Matching a target surface energy within films with (11-20) faces

Using PET-MAD-S 1.6 in UPET, candidates among 10 films with (11-20) faces are calculated one by one until one has a surface energy within 0.03 J/m² of 1.16 J/m². Given data: the mean nearest-neighbour distance of every candidate, taken from earlier calculations.

| candidate | crystal structure | film | mean nearest-neighbour distance (Å) |
|---|---|---|---|
| Cd2NF(11-20) | R-3m | 6.9 Å | 2.247 |
| YSi2(11-20) | P6/mmm | 4.1 Å | 2.607 |
| GaAlP2(11-20) | R3m | 7.7 Å | 2.330 |
| Si3C(11-20) | R3m | 4.9 Å | 1.965 |
| Zn5Te3Se2(11-20) | R3m | 8.5 Å | 2.503 |
| CaMg2Bi2(11-20) | P-3m1 | 9.5 Å | 2.955 |
| Al3SbAs2(11-20) | P3m1 | 4.2 Å | 2.435 |
| Cd2SeS(11-20) | P3m1 | 6.4 Å | 2.516 |
| K4BeAsP(11-20) | R3m | 11.3 Å | 2.683 |
| Al2CS(11-20) | R3m | 10.2 Å | 1.978 |

To choose the next candidate, use the trend seen earlier for films with (11-20) faces: those with a larger mean nearest-neighbour distance mostly have a lower surface energy.

1. First comes Al3SbAs2(11-20). Its surface energy is 0.59 J/m².
2. Since the value is too low, the search moves to a smaller mean nearest-neighbour distance. The choice is Si3C(11-20) (1.965 Å), which gives 1.21 J/m².
3. Drawing a straight line through the last two results gives a mean nearest-neighbour distance of about 2.003 Å for the target. Next, then, is Al2CS(11-20) (1.978 Å), with 1.12 J/m².

Result: no crystal found. From the results so far and the rule that guided the search, the wanted crystal should have a mean nearest-neighbour distance between 1.965 Å and 1.978 Å, yet none of the untried candidates falls in that range. The closest result was that of Al2CS(11-20), with 1.12 J/m².